## Finding the strain along [11-20] under uniaxial stress that gives K2SnAs2S6 (P-3) its wanted uniaxial stress

The task: find the strain along [11-20] under uniaxial stress that gives K2SnAs2S6 (P-3) a uniaxial stress of 0.85 GPa, within 0.08 GPa. We use PBEsol in GPAW. Only the settings -1.5, -0.75, +0.75 and +1.5 % are available for a run, and the search stays within them.

At +0.75 %, the first calculation yields 0.41 GPa. So far the value is too low. We know that more stretching needs more tensile stress. This points to +1.5 % as the next setting, and it yields 0.81 GPa. That is close enough to the target of 0.85 GPa, and the search ends here.